At which strain along [100] under uniaxial stress does NbCrN2 (P4/mmm) have a volume per atom of 9.747 Å³? A deviation of up to 0.010 Å³ is accepted. The search uses PBEsol calculations run in Quantum ESPRESSO. The set of accessible settings is limited to -3, -1.5, 0, +1.5 and +3 %.

A first run at 0 % gives 9.671 Å³.

Status: the value is too low. Known relation: stretching a crystal usually gives it more volume. Next setting: +3 %. Result: 9.811 Å³.

The last two results define a straight line. It meets the target near +1.6 %. The next run is at +1.5 %, the nearest available setting, and gives 9.741 Å³.

This value is within the tolerance around the target of 9.747 Å³. The search is complete after three runs.